Using r2SCAN in the unnamed plane-wave code, we search for the strain along [0001] under uniaxial stress at which the maximum zone-centre phonon frequency without LO shift of ZrTa2C3 (P-3m1) lies within 0.70 cm⁻¹ of 658.31 cm⁻¹. In this exercise the calculations can be carried out only at the settings 0, +0.8, +1.6 and +2.4 %, so the answer must be chosen from among these values.

Our first run is made at +1.6 %, and it gives 649.32 cm⁻¹.

The result falls short of the target. To learn which way to go, we add a run at 0 %, which yields 658.23 cm⁻¹.

The result is within the tolerance of the target, so we stop here, having made two runs.